### Screening films that contain aluminium by their electron affinity

Which of 10 films that contain aluminium has an electron affinity of 4.6 eV, within 0.1 eV? To find out, we calculate the electron affinity with PBE+D4 in CP2K, one candidate at a time. Keep in mind that a different method, PBE, was used to relax the crystal structures before these calculations were done.

We begin with what earlier calculations tell us: the band gap of every candidate, shown in the table below.

| candidate | crystal structure | film | band gap (eV) |
|---|---|---|---|
| AlGa3SbAs3(11-20) | P3m1 | 10.3 Å | 0.962 |
| LuAlO3(11-20) | R3c | 10.5 Å | 3.668 |
| Al5As3P2(11-20) | R3m | 4.0 Å | 2.116 |
| AlAs(110) | zinc blende | 10.1 Å | 0.819 |
| Al8BiSbAs4P2(11-20) | – | 8 Å, Bi at the surface | 0.934 |
| AlGaO3(0001) | R-3 | 13.4 Å | 3.513 |
| Al9SbAs2N6(100) | – | 10 Å, Sb at the surface | 1.315 |
| AlGa4P5(100) | Imm2 | 7.8 Å | 1.386 |
| Al2InAs2P(100) | Imm2 | 4.1 Å | 1.933 |
| Al4SbAs2P(11-20) | – | 8 Å, Sb at the surface | 0.983 |

A useful guide here comes from earlier results for films that contain aluminium. In these, a larger band gap is mostly found together with a smaller electron affinity, and we chose candidates accordingly.

1. First we calculate LuAlO3(11-20), which gives 2.5 eV.
2. Since we are below the target, we look for a smaller band gap. For AlAs(110) it is 0.819 eV, and the result is 4.6 eV.

So this is the crystal that was sought, and the search ends at this point.